### Tuning the density of GeBi2Te2S2 (Imm2) by pressure

At which pressure does the density of GeBi2Te2S2 (Imm2) reach 6.78 g/cm³, within 0.04 g/cm³? Calculations with r2SCAN+rVV10+SOC in the unnamed code answer this. Calculations can be done at 0, 2, 4 and 6 GPa and at no other setting.

At 0 GPa, the first run gives 6.42 g/cm³. It is known that pressure raises the density. With the current value too low, the search continues at 2 GPa, which yields 6.75 g/cm³. This is within the tolerance, and the search ends.